At which thickness of a film with (010) faces does KSeCN (Pbcm) have an ionisation energy of 5.731 eV, within 0.008 eV? We answer this question with PBEsol calculations in VASP. For this question, the available settings are 6.7, 10, 13.4 and 16.7 Å, and we cannot compute any values in between.

We start at 10 Å and obtain 5.593 eV. Because the result is too low and one run gives no direction, we add a run at 16.7 Å, which yields 5.562 eV. The last change takes us the wrong way. We therefore switch to 6.7 Å, on the other side, and obtain 5.727 eV. The search stops here, with three runs in total, because this value matches 5.731 eV closely enough.